**Strain along [001] under uniaxial stress and the mean nearest-neighbour distance of Ba2TaBiO6 (I4/m)**

For Ba2TaBiO6 (I4/m), the strain along [001] under uniaxial stress is varied until the mean nearest-neighbour distance lies within 0.001 Å of 2.149 Å. The mean nearest-neighbour distance at each setting is calculated with LDA in the unnamed code. Runs are available only at -1.2, 0, +1.2 and +2.4 %.

The search starts at +2.4 %, where the value is 2.162 Å. Because stretching a crystal usually moves its atoms apart, a value that is too high calls for a move toward +1.2 %. That run gives 2.159 Å. Moving on in the same direction to -1.2 % gives 2.148 Å. This meets the target of 2.149 Å within the allowed deviation. No further runs are needed. By interpolation between runs, a value of exactly 2.149 Å corresponds to about -0.98 %.